## Density of CsReN2F2 (C2/c) versus strain along [100] under uniaxial stress: search for a target value

Target: a density of 5.625 g/cm³ for CsReN2F2 (C2/c), within 0.006 g/cm³. The strain along [100] under uniaxial stress is varied, and each run is calculated with PBEsol in VASP. Results can be obtained for -2, -1, 0, +1 and +2 %, but not for intermediate or other settings.

The run at 0 % comes first and gives 5.687 g/cm³. The current value is too high, and stretching a crystal usually lowers its density. The search therefore moves to +1 %, which yields 5.660 g/cm³. A linear estimate from the last two runs gives about +2.3 %. The closest setting available is +2 %, which yields 5.628 g/cm³. The result is within tolerance, which ends the search after three runs.